Using PBEsol in Quantum ESPRESSO 7.5, I searched for the pressure at which Mg2FeH6 (Fm-3m) has an elastic constant C11 of 195.5 GPa, to within 5.0 GPa. The available runs cover 0, 5, 10 and 20 GPa and nothing in between.

At 0 GPa the result is 171.3 GPa. My first run used a setting at one end of the available range, and the value came out too low. That left only the settings on one side. I ran 5 GPa next, and it gave 197.0 GPa. That is within the tolerance, so I ended the search here after two runs.